### Elastic constant C11 among crystals of space group P4/mmm

To find which of 8 crystals of space group P4/mmm came to an elastic constant C11 of 202.8 GPa, within 7.0 GPa, candidates were calculated singly in UPET with PET-OMat-S.

The following table lists the mean nearest-neighbour distance of every candidate, as obtained in earlier calculations.

```
candidate   mean nearest-neighbour distance (Å)
CoNi3                                      2.43
MgCdO2                                     2.29
In4CuPd                                    2.78
PtW2Si5                                    2.68
Co5NiRu2                                   2.50
PrMnSO2                                    2.25
Co2NiIrGe4                                 2.57
Zr2AsN                                     2.54
```

In earlier results for crystals of space group P4/mmm, those with a larger mean nearest-neighbour distance tended to have a lower elastic constant C11. Candidates were chosen with this in mind.

The first candidate was PtW2Si5, whose elastic constant C11 came out as 103.9 GPa.

Too low. The search moved to a smaller mean nearest-neighbour distance and chose Co5NiRu2, at 2.50 Å, which gave 343.4 GPa.

The straight line through the last two points reached the target at a mean nearest-neighbour distance near 2.61 Å. The next candidate was therefore Co2NiIrGe4, whose mean nearest-neighbour distance is 2.57 Å. It gave 196.5 GPa.

The search ended here, since this was the crystal that had been sought.